How the biaxial strain in the (001) plane was adjusted to set the density of SrVO3 (cubic perovskite)

The task was to find the biaxial strain in the (001) plane that brought the density of SrVO3 (cubic perovskite) to 5.138 g/cm³, within 0.005 g/cm³. Each run was a PET-OMat-S calculation done in UPET 0.3.1. We restricted ourselves to -1, -0.5, 0, +0.5 and +1 %, because no calculations could be carried out at any other setting.

Our first run was at 0 %. It gave 5.184 g/cm³. At this point the value was too high. We knew that stretching a crystal usually lowers its density, so we chose +1 % as the next setting, on the side that this pointed to. It gave 5.140 g/cm³. Since this was close enough to the target of 5.138 g/cm³, no further runs were needed.